The goal is a density of 7.76 g/cm³ for Bi3Se4 (R-3m), within 0.01 g/cm³. The setting varied is the biaxial strain in the (0001) plane. Calculations use r2SCAN+D3(BJ) in VASP. Runs are possible only at the following settings: -3, -2, -1 and 0 %.

The starting setting is 0 %. The calculated value there is 7.69 g/cm³. The current value is too low. It is known that stretching a crystal usually lowers its density. The search therefore moves to −1 %, which gives 7.73 g/cm³.

A straight line through the last two runs reaches the target at about −1.7 %. The nearest available setting is −2 %. The run at −2 % gives 7.77 g/cm³. The result is close enough to the target. The search finishes after three runs.